Tuning the mean nearest-neighbour distance of ZnCdSn2O6 (R3) by share of Sn replaced by Ge

This search looks for the share of Sn replaced by Ge at which ZnCdSn2O6 (R3) has a mean nearest-neighbour distance of 2.0649 Å, within 0.0070 Å. Each run uses PBEsol in VASP. Runs are available only at 0, 25, 50, 75 and 100 %.

The first run, at 75 %, gives 1.9554 Å. The value falls short of the target. With only one run the direction is unclear. At 50 %, the second run gives 1.9756 Å. The step went the right way. It did not reach the target, so 25 % is next. It gives 2.0163 Å. The last step went the right way but not far enough. The next run is at 0 %. It gives 2.0654 Å. The search finished after four runs. The last result is within the tolerance.